Among 10 crystals of four elements, we look for one with a band gap of 3.054 eV, within 0.090 eV. We calculate candidates one by one with HSE06 in VASP. Previous calculations supply the formation energy for all candidates, which the table shows.

| candidate | formation energy (eV/atom) |
|---|---|
| GaInCdTe4 (I-4) | -0.4982 |
| AlGaCu2O4 (P2/c) | -1.8365 |
| Cd2Cu3AgI8 (C2) | -0.6026 |
| NaAlCd2Te4 (I-42m) | -0.6903 |
| Cd2SnPbP4 (I-4) | -0.0460 |
| Ba3SrNi4O8 (Imm2) | -2.0718 |
| TaCuAg2Te4 (P-42m) | -0.3659 |
| AlGaAg2O4 (P-6m2) | -1.6820 |
| Be2GeSnP4 (I-4) | -0.3019 |
| Cu2HgSnTe4 (Ama2) | -0.2631 |

Among crystals of four elements, a higher formation energy mostly goes with a smaller band gap, according to earlier results. This guides our next pick.

The first candidate is NaAlCd2Te4. It gives 2.000 eV. Since the value lies below the target, we move to a lower formation energy and take AlGaAg2O4, at -1.6820 eV/atom. It yields 2.380 eV. That is too low, so we turn to a crystal with a lower formation energy: Ba3SrNi4O8, with -2.0718 eV/atom. It gives 3.079 eV. That value matches the target, 3.054 eV, and the search ends after three runs.